Pressure needed for a chosen lattice parameter c in Ba2MgI2Cl4 (I4/mmm)

This search uses PBEsol in VASP 6.6.1 to find out at which pressure the lattice parameter c of Ba2MgI2Cl4 (I4/mmm) comes to 10.2453 Å, within 0.0050 Å. Runs can be done only at 0, 0.5, 1, 1.5 and 2 GPa, and at no other settings.

We start at 0.5 GPa, which gives 10.3234 Å.

So far the result is too high, and pressure usually shortens the lattice parameters. That points to 1 GPa, and the run there gives 10.2982 Å.

By a linear estimate from the last two points, the target sits at about 2.05 GPa. The run at 2 GPa, the closest available, gives 10.2468 Å.

Close enough to 10.2453 Å, so no further runs are needed.